We search 10 crystals that contain potassium for one with an effective electron mass of 0.580 mₑ. A deviation of up to 0.010 mₑ is accepted. Each candidate is calculated in turn with PBE in SIESTA 5.4.2. The crystal structures had been relaxed beforehand with a different method, r2SCAN.

For each candidate, earlier calculations provide the band gap. The table collects these values.

```
candidate  structure  band gap (eV)
CsKPtC2         P2/c          1.193
CsKPtC2         P2/m          0.763
KYHf2O6       P4/mmm          3.055
K2PtC2         P-3m1          1.035
KCa4AsO3       P-6m2          1.363
K2SeBr6        Fm-3m          1.497
KLaHf2O6      P4/mmm          3.463
KHf2BiO6      P4/mmm          2.159
KLaHf2O6        Amm2          3.487
KHf2BiO6        Amm2          3.495
```

Earlier results for crystals that contain potassium help here. In them, band gap and effective electron mass mostly increase together. The choice of candidate follows from this.

1. First, K2PtC2 is calculated. Its effective electron mass is 0.270 mₑ.
2. This result is too low. A crystal with a larger band gap is tried next. That is KHf2BiO6 (P4/mmm), with a band gap of 2.159 eV. It gives 0.453 mₑ.
3. The last two results define a straight line. That line reaches the target at a band gap of about 2.939 eV. Of the candidates left, KYHf2O6 is nearest (3.055 eV). It yields 0.505 mₑ.
4. Since the result is too low, the next candidate has a larger band gap. It is KLaHf2O6 (P4/mmm), whose band gap is 3.463 eV. The calculation gives 0.580 mₑ.

This value is close enough to 0.580 mₑ. The search is complete after four runs.